**Tuning the mean nearest-neighbour distance of Ni (hcp) by thickness of a film with (10-10) faces**

Problem: for Ni (hcp), which thickness of a film with (10-10) faces brings the mean nearest-neighbour distance to 2.459 Å within 0.002 Å? Each trial is a PBE calculation in the unnamed plane-wave code. The available settings are limited to 4.3, 8.6, 12.9 and 17.2 Å.

The first run, at 8.6 Å, gives 2.435 Å.

This is too low, and one run cannot show which way to go, so a second run is made at 17.2 Å. It gives 2.460 Å. This matches 2.459 Å within the tolerance, which ends the search.